A Young's modulus of 34.56 GPa, within 3.00 GPa, is the target. The 11 candidates are crystals that contain lithium, and each is calculated individually with PBE in VASP.

Earlier calculations provide the volume per atom of the candidates. The following table summarises them.

| candidate | structure | volume per atom (Å³) |
|---|---|---|
| Li3PSe4 | I-42m | 23.5 |
| LiAgF2 | P3m1 | 13.4 |
| K2LiAlF6 | Fm-3m | 12.7 |
| Li3In | Fm-3m | 18.5 |
| LiNi3C | Pm-3m | 10.6 |
| SrLi3ScTe4 | P-43m | 34.5 |
| Li4Zn4As3P | P-43m | 17.3 |
| Na3LiH4 | Pm-3m | 12.8 |
| Cs2LiLaCl6 | Fm-3m | 31.9 |
| Li2InPt | F-43m | 16.2 |
| NaLiS | half-Heusler | 19.9 |

Earlier results for crystals that contain lithium point to a relation between volume per atom and Young's modulus. A larger volume per atom mostly comes with a lower Young's modulus. The search is guided by this relation.

Beginning with Cs2LiLaCl6, the calculated Young's modulus is 20.45 GPa.

A result that is too low calls for a smaller volume per atom. The candidate Li3PSe4 has 23.5 Å³. It yields 27.16 GPa.

Line through the last two results: volume per atom ≈ 14.2 Å³. Nearest candidate left is LiAgF2 at 13.4 Å³. It gives 37.95 GPa.

A straight line through the last two results puts the target at a volume per atom of about 16.6 Å³. Of the crystals left, Li2InPt comes nearest (16.2 Å³) and gives 57.80 GPa.

The result for Li2InPt moved away from the target, against the rule of thumb. The volume per atom is therefore not all that counts. Since the result lies above the target, a crystal with a larger volume per atom is taken next: NaLiS, at 19.9 Å³, which gives 31.87 GPa.

This value is within the tolerance. The search thus ends after five runs with this crystal.